# Which of the crystals that contain rhodium has the wanted density

Problem: which of 13 crystals that contain rhodium has a density of 9.4 g/cm³, to within 0.5 g/cm³? We calculate the density with PBE in the unnamed plane-wave code, one candidate at a time. The mean atomic mass is already known for every candidate and is listed below.

| candidate | structure | mean atomic mass (u) |
|---|---|---|
| Rh2Ru | P6/mmm | 102.30 |
| RhSi | P2_13 | 65.50 |
| NaRh2 | I4/mmm | 76.27 |
| SrRhB3 | Cmmm | 44.59 |
| RhRe | P6/mmm | 144.56 |
| Pt2Rh | cubic Laves | 164.36 |
| RhTe3 | Cu3Au type | 121.43 |
| Al3Rh2 | P6/mmm | 57.35 |
| CsRh2 | P4/nmm | 112.91 |
| Rb3RhW | Pm-3m | 108.63 |
| RhIr2 | P6_3/mmc | 162.45 |
| Rh2O | Pn-3m | 73.94 |
| CuRh2 | fluorite | 89.79 |

Earlier results for crystals that contain rhodium show that those with a higher mean atomic mass mostly have a higher density. We use this to decide which candidate to try next.

Starting with Rh2O, we find a density of 8.6 g/cm³. With the value too low, the next choice is NaRh2, which has a higher mean atomic mass of 76.27 u and gives 7.5 g/cm³. The result for NaRh2 moved away from the target, against the rule of thumb. So the mean atomic mass is not all that counts, and we continue the search. As the value falls short of the target, the next candidate is chosen with a higher mean atomic mass. This is CuRh2 (89.79 u), which yields 9.7 g/cm³. We have found the crystal we were looking for, after three runs.